## The shear strain ε_xy needed for a chosen shortest interatomic distance in Cu (fcc)

The question is at which shear strain ε_xy the shortest interatomic distance of Cu (fcc) reaches 2.523 Å, within 0.002 Å. We answer it with r2SCAN calculations in the unnamed code. The available runs are at 0, +0.29, +0.57, +0.86, +1.14, +1.43, +1.71 and +2 % only.

At +1.14 % the result is 2.500 Å. Too low, and with a single point the direction is unclear. A second run at +0.57 % gives 2.515 Å. Drawing a line through the last two points puts the target near +0.27 %. We take +0.29 %, the closest option, and get 2.522 Å. This is close enough to 2.523 Å, within the tolerance. The search ends after three runs.